The task is to find the biaxial strain in the (001) plane that brings the strain normal to the plane of RbBr (rock salt) to 0.188 %, within 0.040 %, with MS2 calculations in GPAW 26.7.0. Calculations are available only at -1.6, -0.8, +0.8 and +1.6 %.

The search starts at +0.8 %, which gives -0.190 %. The value so far is too low. Since a crystal that is stretched in a plane usually gets thinner across it, the next setting is -1.6 %, which gives 0.399 %. Drawn through the last two runs, a straight line meets the target at about -0.74 %. The next run is at -0.8 %, the nearest setting, and gives 0.199 %. With this value inside the tolerance, no further runs are needed.

Each run described above appears in the table below, in the order carried out.

| strain (%) | normal strain (%) |
|---|---|
| 0.8 | -0.190 |
| -1.6 | 0.399 |
| -0.8 | 0.199 |